**Determination of the biaxial strain in the (001) plane at which SnSiO4 (Cmmm) attains a specified band gap**

At which biaxial strain in the (001) plane does the band gap of SnSiO4 (Cmmm) come to 3.525 eV, to within 0.030 eV? This is answered here by HSE06 calculations using PySCF 2.15.1. Structural relaxation was carried out in advance with PBEsol. No settings other than 0, +0.8, +1.6 and +2.4 % are available for runs.

The initial run is carried out at +0.8 % and gives 3.598 eV. This is too high. Since one run does not show which direction to take, a second run is made at +1.6 %, giving 3.472 eV. No available setting gives a result within the tolerance. The target of 3.525 eV lies between the results for +0.8 % and +1.6 %, which are neighbouring settings, but neither result is close enough. The closest is obtained at +1.6 %, with 3.472 eV. A straight line between the two results reaches the target at about +1.26 %.